Using UPET 0.3.1 with PET-OMAD-S, we determine the share of Os replaced by Ru at which the lattice parameter a of TiOs (CsCl type) comes to 3.051 Å, allowing a tolerance of 0.001 Å. Runs are limited to 0, 33.3, 66.7 and 100 %, and no intermediate settings are available.

The initial calculation at 0 % yields 3.061 Å.

A value that is too high at the outermost setting leaves only one direction for the search. The next run therefore used 66.7 %, and the value obtained was 3.050 Å. The target value is thus reached within the tolerance, and the search ends at this point.